We want the strain normal to the plane of Ba2TaBiO6 (R-3) to be -1.76 %, give or take 0.20 %. The setting we change is the biaxial strain in the (0001) plane. Each run is a revTPSS calculation in VASP. Pick from -2, -1, +1 and +2 %. Those are the only settings we can run.

We start at -2 %. The result is 2.37 %. The last value was too high. Since a crystal that is stretched in a plane usually gets thinner across it, the right move is toward -1 %. The result there is 1.09 %. From the last two runs, a linear estimate puts the target at about +1.2 %. We take +1 %, the closest available. It gives -0.96 %. The linear estimate from the last two runs is about +1.8 %. The nearest setting is +2 %. There we get -1.81 %. That falls within the tolerance. We are done after four runs.

The following table sums up the runs. Rows follow the order in which they were made.

```
strain (%),normal strain (%)
-2,2.37
-1,1.09
1,-0.96
2,-1.81
```